Objective: the uniaxial strain along x at which BN (wurtzite) has a band gap of 4.75 eV, to within 0.02 eV. Method: LDA as implemented in the unnamed plane-wave code. Calculations are available only at the following settings: -3, -2.4, -1.8, -1.2, -0.6 and 0 %.

The first setting, 0 %, yields 4.93 eV. An extreme setting was tried first. Its result was too high, which leaves only the settings on one side of it. Of these, -1.8 % is run next and gives 4.75 eV. With this result inside the tolerance, the search concludes after two runs.